# Effect of biaxial strain in the (11-20) plane on the volume per atom of Y2O3 (P-3m1), with a target value in view

The aim is to find the biaxial strain in the (11-20) plane at which Y2O3 (P-3m1) has a volume per atom of 13.31 Å³, to within 0.02 Å³. I use PBEsol in SIESTA 5.4.2. Available settings: 0, +1, +2 and +3 %. Calculations at other settings are not possible.

Starting at +1 %, I get 13.45 Å³. So far the result is too high. Because stretching a crystal usually gives it more volume, the next run used 0 %. It gives 13.31 Å³. This meets the target within the tolerance, which ends the search after two runs.